Which share of Si replaced by Ge brings the mean nearest-neighbour distance of Si3Sn (Fmm2) to 2.456 Å, within 0.003 Å, was established by successive GFN1-xTB calculations with tblite 0.8.0. Calculations are available only at 0, 33.3, 66.7 and 100 %, so the search is confined to these settings.

Starting at 0 %, the calculation gives 2.439 Å. With the first run placed at one end of the range of settings and its result too low, the remaining candidates all lay on one side, and the following run, at 66.7 %, gave 2.484 Å. A linear estimate based on the two most recent runs places the target near 25 %, so the next calculation is made at 33.3 %, the closest available setting. It yields 2.458 Å. This lies within the tolerance, and the search ended there.